Search among 14 crystals that contain cadmium for a formation energy of −0.360 eV/atom, tolerance 0.030 eV/atom. Each candidate run separately with PET-OMAD-S+D3(BJ) in UPET 0.3.1. Each candidate's mean atomic mass is already available. Here it is.

```
candidate       structure  mean atomic mass (u)
Zn4CdTe2Se3           R3m                  86.6
Mg2Cd3Hg3S8          P222                  77.8
NaCdP              P6_3mc                  55.5
Zn2Cd2TeS3           P3m1                  72.4
Zn3CdSe3S             R3m                  72.2
Mg2ZnCdSe4           P3m1                  67.8
Cd5Te3Se2           I-4m2                 110.3
ZnCdHgS3             Imm2                  79.1
Cd2PI                P3m1                  95.7
Zn3CdHg2Te3Se3       P31m                 110.8
CdSb                 Pbca                 117.1
Cd3Se2S              Imm2                  87.9
Mg3Cd5S8               Pm                  55.7
Cd3Te2Se           P6_3mc                 111.9
```

Earlier results on crystals that contain cadmium: mean atomic mass and formation energy mostly rise together. A higher mean atomic mass usually means a higher formation energy. This guides which candidate to try. Began with Mg2ZnCdSe4, which gives −0.842 eV/atom. Under target, so higher mean atomic mass next. Candidate Cd5Te3Se2, mean atomic mass 110.3 u. Result: −0.344 eV/atom. This crystal is the one we wanted. Search done after two runs.